Search over pressure for a chosen density of ZrTiPb2O6 (P4/mmm)

The question is which pressure brings the density of ZrTiPb2O6 (P4/mmm) to 8.52 g/cm³, within 0.02 g/cm³. Each run uses LDA in SIESTA 5.4.2. The search is limited to runs at 0, 2.5, 5 and 7.5 GPa.

Run one: 0 GPa, with 8.42 g/cm³. So far the result is too low, and pressure raises the density. The search therefore moves to 2.5 GPa: 8.53 g/cm³.

That meets the target of 8.52 g/cm³ within tolerance. The search stops here, after two runs. Interpolation between the runs gives about 2.27 GPa for exactly 8.52 g/cm³.